Which of 12 crystals with the wurtzite structure has a maximum zone-centre phonon frequency without LO shift of 340.8 cm⁻¹, within 10.0 cm⁻¹? Calculations with PBE in VASP answer this, one candidate at a time.

For each of the candidates, the bulk modulus has been determined in previous calculations. The values are as follows.

| candidate | bulk modulus (GPa) |
|---|---|
| AlN | 194.3 |
| CdTe | 35.0 |
| LiCl | 24.6 |
| CuCl | 48.4 |
| CdO | 92.2 |
| ZnSe | 56.9 |
| BeTe | 56.4 |
| CdSe | 44.6 |
| SiSn | 55.7 |
| ZnTe | 43.4 |
| AlAs | 66.8 |
| CdS | 54.0 |

For crystals with the wurtzite structure, earlier results suggest a simple guide: a higher bulk modulus usually comes with a higher maximum zone-centre phonon frequency without LO shift. The choice of candidates follows this rule.

Taking ZnSe as the first candidate, we obtain a maximum zone-centre phonon frequency without LO shift of 202.6 cm⁻¹.

Being too low, this points towards a higher bulk modulus. The candidate CdO, with a bulk modulus of 92.2 GPa, gives 422.3 cm⁻¹.

Taking the last two results as lying on a straight line, one expects the target near a bulk modulus of 79.1 GPa. We therefore calculate AlAs, whose bulk modulus of 66.8 GPa is the closest left, and obtain 349.0 cm⁻¹.

This is the crystal that was sought, and the search ends here.